Find the biaxial strain in the (001) plane for which the volume per atom of CoNi2IrSi4 (Pm) equals 12.84 Å³, within 0.04 Å³. The calculations use MACE-MPA-0 and run in MACE 0.3.16. A calculation is possible at -3, -1.5, 0, +1.5 and +3 %, but at no other setting.

At 0 %, the first calculation gives 12.66 Å³. We have a value that is too low. It is known that stretching a crystal usually gives it more volume. This points to +1.5 % as the next setting. That run gives 12.85 Å³. This is within the tolerance, so the search ends.